For SnO2 (rutile), the share of Sn replaced by Si is varied until the Debye temperature reaches 547.42 K within 30.00 K, with each run calculated by PBEsol in VASP 6.6.1. At settings other than 25, 50, 75 and 100 %, no runs could be done.

A first run at 50 % results in 623.85 K.

This lies above the target. To find out which way to go, a second run is made at 100 %, and it gives 1169.73 K.

The last step led away from the target. Switching to the other side at 25 % gives 560.65 K.

This meets the target within the tolerance, which ended the search.